The aim is to find the biaxial strain in the (010) plane that brings the mean nearest-neighbour distance of ZrNiSi2 (Pmn2_1) to 2.4389 Å, to within 0.0009 Å. Calculations use PBEsol in Quantum ESPRESSO. Any run has to use one of -1.5, -1, -0.5 and 0 %.

Starting at 0 %, the calculation yields 2.4413 Å.

It is known that stretching a crystal usually moves its atoms apart. As the current value is too high, the search moves to −0.5 % and obtains 2.4366 Å.

The search ends without a match. Between the neighbouring settings −0.5 % and 0 % the results bracket 2.4389 Å, but both miss the tolerance. −0.5 % comes closest at 2.4366 Å. Interpolating linearly, the target would be reached at about −0.26 %.